Target: density of states near the Fermi level of IrMo (Pmma) equal to 1.134 states/eV per atom, within 0.020 states/eV per atom. The thickness of a film with (100) faces needed is found from PBE calculations in CP2K. Only the settings 6.7, 8.9, 11.1 and 13.4 Å are available for calculation.

Run 1, at 8.9 Å: 0.890 states/eV per atom. The value is below the target. A second run at 6.7 Å is made to find the direction and gives 1.141 states/eV per atom. The result lies within the tolerance of the target, so the search was ended after two runs.